## Finding the thickness of a film with (100) faces that sets the mean nearest-neighbour distance of ZrHfN2 (Pmmn)

At which thickness of a film with (100) faces does the mean nearest-neighbour distance of ZrHfN2 (Pmmn) reach 2.11 Å, within 0.01 Å? Calculations with PET-OMAD-S in UPET 0.3.1 answer this. Only the values 4.7, 6.3, 7.9 and 9.4 Å can be sampled in the calculations.

The starting point is 9.4 Å. It gives 2.16 Å.

Run one used the outermost setting, and the value came out too high. The remaining settings are all on one side. The search moved to 6.3 Å. This run gave 2.12 Å. This meets the target of 2.11 Å within the tolerance. The search ends.